Selecting among crystals that contain indium by band gap

The question to be answered is which of 11 crystals that contain indium has a band gap of 0.686 eV, within 0.080 eV. The band gap is calculated for one candidate at a time with r2SCAN in VASP. The following values of the mean nearest-neighbour distance are available from earlier calculations.

```
candidate      structure  mean nearest-neighbour distance (Å)
Ga3InP4            P-43m                               2.3944
ScGaIn2O6             Cm                               1.9728
Zn3In             I4/mmm                               2.8922
In5SbAs2P2           R3m                               2.6136
ZnIn2S4           spinel                               2.4465
In5CuO8            F-43m                               2.1264
InB4Sb5              R3m                               2.3342
Al2GaIn2SbAs4         Cm                               2.5092
Sc2Al2InN5          Imm2                               2.1161
RbHf2InO6         P4/mmm                               2.1472
AlInAs2              R3m                               2.4998
```

For crystals that contain indium, earlier results indicate that the band gap is mostly smaller where the mean nearest-neighbour distance is larger. This trend is used in choosing the next candidate.

1. A first calculation is made for Ga3InP4, giving 1.602 eV.
2. As the result is too high, In5SbAs2P2 is taken next, its mean nearest-neighbour distance of 2.6136 Å being larger. The calculation gives 0.000 eV.
3. A straight line through the last two results puts the target at a mean nearest-neighbour distance of about 2.5197 Å. Of the remaining candidates, Al2GaIn2SbAs4 comes nearest (2.5092 Å), and it gives 0.839 eV.

On the basis of the results obtained and the rule used to guide the search, the required crystal is expected to have a mean nearest-neighbour distance between 2.5092 Å and 2.6136 Å. None of the candidates not yet calculated falls within this interval. The closest value found is that of Al2GaIn2SbAs4, 0.839 eV, and the search is therefore ended after three runs.